The task is to find the share of S replaced by Te at which the volume per atom of SiS2 (Ibam) reaches 30.25 Å³, within 0.50 Å³. We answer this with r2SCAN+D3(BJ) calculations in VASP 6.6.1. The workflow can run calculations only at 0, 25, 50, 75 and 100 %.

The first run, at 0 %, gives 24.14 Å³.

The first run used the setting at one end of the available range, and its result was too low. That leaves only the settings on one side, so the workflow moves on to 50 %, which gives 30.39 Å³.

That is close enough to 30.25 Å³ to fall within the tolerance, and the search stops after two runs.

Interpolating between the runs, the value would be exactly 30.25 Å³ at about 48.9 %.